# Adjusting biaxial strain in the (001) plane to obtain a given in-plane stress for LaAlO3 (cubic perovskite)

This section determines the biaxial strain in the (001) plane at which LaAlO3 (cubic perovskite) attains an in-plane stress of 4.803 GPa, within 0.600 GPa, using SevenNet-0 calculations carried out in SevenNet 0.13.0. Calculations are available at -2, -1, +1 and +2 % and at no other settings.

At -2 %, the starting point, the result is -7.351 GPa.

The value so far is too low. Since more stretching needs more tensile stress, the next setting is -1 %, which gives -3.499 GPa.

A straight line through the last two runs reaches the target at about +1.2 %. The nearest available setting is +1 %, which gives 3.195 GPa.

Moving the same way as before, but further, the next run at +2 % gives 6.144 GPa.

Although the results for the neighbouring settings +1 % and +2 % enclose the target of 4.803 GPa, both remain outside the tolerance. The best of them is +2 %, which gives 6.144 GPa. By linear interpolation the target would be reached at about +1.5 %.

Each of the runs discussed so far appears in the table that follows, arranged in order of execution.

```
strain (%)  in-plane stress (GPa)
-2                         -7.351
-1                         -3.499
1                           3.195
2                           6.144
```